**Finding the strain along [001] under uniaxial stress that gives NbMo3S8 (Pmm2) a chosen density**

The question is which strain along [001] under uniaxial stress gives NbMo3S8 (Pmm2) a density of 4.720 g/cm³, with a tolerance of 0.007 g/cm³. Runs with r2SCAN+D3(BJ) in VASP settle it. Our calculations admit no settings other than 0, +1.5, +3 and +4.5 %.

At 0 %, the starting point, the calculation yields 4.858 g/cm³. The value so far is too high. Since stretching a crystal usually lowers its density, the next run moves to +1.5 %, which gives 4.812 g/cm³. A straight line through the last two runs reaches the target at about +4.5 %. The nearest available setting is +4.5 %, and it gives 4.722 g/cm³. This meets the target 4.720 g/cm³ within the tolerance and ends the search after three runs.

The following table lists every run described above, in the order in which it was made.

```
strain (%),density (g/cm³)
0,4.858
1.5,4.812
4.5,4.722
```